Finding the strain along [010] under uniaxial stress at which Al6GaInN8 (Pm) reaches a given uniaxial stress

At which strain along [010] under uniaxial stress does the uniaxial stress of Al6GaInN8 (Pm) come to -7.0 GPa, within 0.7 GPa? This is found out here by a series of calculations with PBEsol, carried out in VASP 6.6.1. For this question, the settings at which runs can be carried out are -2.4, -1.2, +1.2 and +2.4 %, and no others.

To begin with, a calculation is made at +2.4 %. It gives 6.5 GPa. A value that is too high has been obtained. As more stretching needs more tensile stress, the next run is made at -1.2 %. This run yields -3.5 GPa. By a linear estimate through the last two points, about -2.5 % would be needed. The run is therefore made at -2.4 %, the nearest available setting, and gives -7.3 GPa. This is within the tolerance, so the search is complete.